The biaxial strain in the (001) plane at which LiInO2 (I4_1/amd) has the wanted band gap

The question is which biaxial strain in the (001) plane gives LiInO2 (I4_1/amd) a band gap of 1.728 eV, to within 0.006 eV. I answered it with PBE calculations in VASP. Runs are only available at -1.2, 0, +1.2 and +2.4 %.

At 0 % the result is 1.786 eV. Too high. With one point the direction is unclear, so a second run at -1.2 % gives 1.732 eV. This is within the tolerance, and the search is done.